### Finding the share of S replaced by Se that sets the lattice parameter a of ZnS (zinc blende)

We wish to know the share of S replaced by Se at which the lattice parameter a of ZnS (zinc blende) comes to 5.55 Å, give or take 0.01 Å. Calculations with PBEsol, carried out in SIESTA, will settle the question. The calculations can be carried out only at the following settings: 0, 25, 50, 75 and 100 %.

We begin at 25 % and obtain 5.47 Å.

The result falls short of the target, and one run gives no sense of direction, so the next trial is at 50 %. It returns 5.55 Å. This meets the target of 5.55 Å within the tolerance, and the search ends after two runs.